For InN (wurtzite), the share of In replaced by Al giving a density of 6.301 g/cm³ (within 0.100 g/cm³) is determined by a series of PBE runs in ABINIT 10.8.3. Calculations are available for 0, 25, 50, 75 and 100 % only.

At 50 %, the first run yields 5.351 g/cm³. The value falls short of the target, but the direction of change cannot be told from a single run. A further run at 75 % gives 4.388 g/cm³. The target is estimated at about 25 % by a straight line through the last two points. A run at 25 %, the nearest available setting, gives 6.073 g/cm³. The change was in the right direction but too small. A run further on, at 0 %, gives 6.636 g/cm³. No setting meets the target. The neighbouring settings 0 % and 25 % give results on either side of 6.301 g/cm³, but neither lies within the tolerance. The closer of the two is 25 %, with 6.073 g/cm³. Linear interpolation between them reaches the target at about 15 %.